The hunt for a set Fermi velocity among crystals that contain manganese

The search here runs through 8 crystals that contain manganese, looking for a Fermi velocity of 1.760 ×10⁵ m/s within 0.200 ×10⁵ m/s. Each candidate is calculated in turn with WC, using Quantum ESPRESSO 7.5. The table below lists the volume per atom of each candidate, taken from earlier calculations.

```
candidate	volume per atom (Å³)
MnNi2Sn (Heusler)	13.4
MnPdSb (half-Heusler)	19.3
MnNiSb (half-Heusler)	16.5
MnZn (CsCl type)	12.7
MnCuSb (half-Heusler)	17.9
MnCoNiRu (Pmmm)	11.3
MnAu (CsCl type)	15.9
MnCoRuSi (F-43m)	11.8
```

For crystals that contain manganese, earlier calculations suggest that the Fermi velocity is mostly higher when the volume per atom is larger. The choice of candidates follows that trend.

The first candidate is MnPdSb, and its Fermi velocity comes out as 7.678 ×10⁵ m/s. Too high, then. Next is MnCoRuSi, whose volume per atom of 11.8 Å³ is smaller, and it yields 1.754 ×10⁵ m/s. That matches the target of 1.760 ×10⁵ m/s, so this crystal is the one sought.